### Tuning the density of states near the Fermi level of MoC (WC type) through the thickness of a film with (11-20) faces

The target for MoC (WC type) is a density of states near the Fermi level of 0.579 states/eV per atom, within 0.006 states/eV per atom. The setting to find is the thickness of a film with (11-20) faces, and PBE calculations in VASP are used for it. Calculations can be done at 5.8, 7.3, 8.7 and 10.2 Å and at no other setting.

Run one is at 7.3 Å and yields 0.468 states/eV per atom. The value is below the target. To see which way the setting acts, we try 5.8 Å and get 0.575 states/eV per atom. This meets the target, and we stop.